Lattice thermal conductivity at 300 K of LiBeP (P4/nmm) as a function of strain along [001] under uniaxial stress

The aim was to find the strain along [001] under uniaxial stress for which the lattice thermal conductivity at 300 K of LiBeP (P4/nmm) equals 10.02 W/(m K) within 0.06 W/(m K). All runs used PBEsol in Quantum ESPRESSO. Calculations are available only at the following settings: -0.75, 0, +0.75 and +1.5 %.

We began at +0.75 %, which yields 9.59 W/(m K). This lies below the target. A second run at +1.5 %, needed to determine the direction of change, yields 9.22 W/(m K). A linear estimate from the last two results places the target near −0.12 %. At the closest available setting, 0 %, we obtain 10.03 W/(m K). This lies within the tolerance of the target value, and the search therefore stops here.